Controlling the volume per atom of PbTe (rock salt) with the strain along [001] under uniaxial stress

For PbTe (rock salt), we look for the strain along [001] under uniaxial stress that brings the volume per atom to 34.2 Å³, allowing a tolerance of 0.1 Å³. Each run is a PBEsol calculation in VASP 6.6.1. For this question, results are available only for -2.4, -1.2, 0, +1.2 and +2.4 %.

At 0 %, the first calculation yields 33.4 Å³.

We know that stretching a crystal usually gives it more volume. With the current value too low, this points to +1.2 % as the next setting, and the run there gives 33.8 Å³.

A straight line through the last two runs reaches the target at about +2.4 %. The nearest setting available is +2.4 %, which gives 34.2 Å³.

The run at +2.4 % gives 34.2 Å³, close enough to 34.2 Å³, and the search ends after three runs.